This section seeks the strain along [010] under uniaxial stress at which AlGaAsP (Pm) attains a volume per atom of 21.07 Å³, to within 0.03 Å³, using PET-MAD-S 1.6 as implemented in UPET. Calculations are available only at -4.5, -3, -1.5 and 0 %, so the answer can be given only in terms of these settings.

A first calculation at 0 % gives a value of 21.61 Å³. It is established that stretching a crystal usually gives it more volume. As the value found up to this point is too high, the search continued at -1.5 %, where the calculation gave 21.44 Å³. From a straight line through the last two results, the target should be reached at about -4.8 %, and the run at the nearest available setting, -4.5 %, yields 21.07 Å³. With this value inside the tolerance, the search is complete, having taken three runs in total.

For reference, the table that follows lists every run discussed so far, arranged in the sequence in which it was performed.

```json
[
  {"strain (%)": 0, "volume per atom (Å³)": 21.61},
  {"strain (%)": -1.5, "volume per atom (Å³)": 21.44},
  {"strain (%)": -4.5, "volume per atom (Å³)": 21.07}
]
```